We want to find, among 14 crystals of space group P3m1 that contain nitrogen, a crystal with a bulk modulus of 51.81 GPa, allowing 4.00 GPa either way. The bulk modulus is calculated for one candidate after another with PBE in VASP. The table below lists the formation energy of each candidate, taken from earlier calculations.

```json
[
  {"candidate": "InBAsN", "formation energy (eV/atom)": -0.0259},
  {"candidate": "Sc2AlInN4", "formation energy (eV/atom)": -1.0886},
  {"candidate": "ScAl2InN4", "formation energy (eV/atom)": -0.9810},
  {"candidate": "YAlN2", "formation energy (eV/atom)": -1.2461},
  {"candidate": "HgSnAsN", "formation energy (eV/atom)": 0.4949},
  {"candidate": "AlGa2P2N", "formation energy (eV/atom)": -0.3885},
  {"candidate": "In3SbAsN", "formation energy (eV/atom)": 0.1668},
  {"candidate": "HgGeAsN", "formation energy (eV/atom)": 0.4203},
  {"candidate": "HgSiAsN", "formation energy (eV/atom)": 0.2238},
  {"candidate": "GaAlN2", "formation energy (eV/atom)": -0.9303},
  {"candidate": "AlGaIn2N4", "formation energy (eV/atom)": -0.3174},
  {"candidate": "ScAl3In2N6", "formation energy (eV/atom)": -0.8384},
  {"candidate": "Al2AsN", "formation energy (eV/atom)": -0.5020},
  {"candidate": "Al2PN", "formation energy (eV/atom)": -0.6821}
]
```

Among crystals of space group P3m1 that contain nitrogen, earlier results show that the bulk modulus is mostly lower when the formation energy is higher. This guides our choice of candidate. We start with YAlN2. The calculation gives 132.03 GPa. To bring the value down toward the target, we try AlGaIn2N4, with a higher formation energy of -0.3174 eV/atom. The result is 144.75 GPa. The rule of thumb did not hold for AlGaIn2N4, whose result moved away from the target. Other things besides the formation energy play a role, so the search goes on. We are above the target, so we go to HgSnAsN, whose formation energy of 0.4949 eV/atom is higher. This gives 55.52 GPa. This is within the tolerance of the target, so this crystal is the one we were looking for.